## Finding the right biaxial strain in the (0001) plane for a target volume per atom of ScAlGaInO6 (R3)

We want to find the biaxial strain in the (0001) plane at which ScAlGaInO6 (R3) has a volume per atom of 10.699 Å³, to within 0.020 Å³. The calculations use PET-OMat-S+D3(BJ) in UPET 0.3.1. Calculations can be done at -2.25, -1.5, -0.75 and 0 % and at no other settings.

The first run, at −2.25 %, gives 10.435 Å³. We are too low at the moment. Recall that stretching a crystal usually gives it more volume. Following that, we try −1.5 % next, which gives 10.538 Å³.

Drawing a straight line through the last two results, we expect the target at about −0.33 %. At 0 %, the nearest setting we can use, the result is 10.736 Å³. The runs at −1.5 % and 0 % fall on either side of the target. A run at −0.75 %, in between, gives 10.636 Å³. So the search ends without a match. Between −0.75 % and 0 % the result crosses 10.699 Å³, yet both results miss the tolerance. We report 0 %, which gives 10.736 Å³, as the closest. A linear estimate puts the target at about −0.28 %.

All runs so far, listed in the order they were done:

```
strain (%)	volume per atom (Å³)
-2.25	10.435
-1.5	10.538
0	10.736
-0.75	10.636
```